This section finds the biaxial strain in the (010) plane at which Ta6NbC7 (Immm) has a strain normal to the plane of -0.237 %, within 0.050 %. The runs use PBEsol in the unnamed code. The available runs are limited to -2, -1, +1 and +2 %.

The first setting is -1 %. It gives 0.266 %. The next run uses +2 % and gives -0.560 %. This choice follows from the last result, which was too high, and from the fact that a crystal that is stretched in a plane usually gets thinner across it. A linear estimate from the last two runs puts the target near +0.8 %. The closest available setting is +1 %, which gives -0.271 %. This lies close enough to the target of -0.237 %. The search stops after three runs.